**Target strain normal to the plane for CaMgHN (I4_1md): search over the biaxial strain in the (100) plane**

At which biaxial strain in the (100) plane does the strain normal to the plane of CaMgHN (I4_1md) reach 0.6 %, within 0.1 %? We answer this with PBE+D3(BJ) calculations in VASP. The choice of setting is limited to -1.5, -0.75, +0.75 and +1.5 %.

The search begins at +1.5 %, which gives -0.6 %. The value so far is too low. Since a crystal that is stretched in a plane usually gets thinner across it, the next setting is -0.75 %. It gives 0.3 %. Drawing a straight line through the last two results gives about -1.50 %. At -1.5 %, the nearest setting, the result is 0.6 %. The result meets the target of 0.6 % within the tolerance. The search ends after three runs.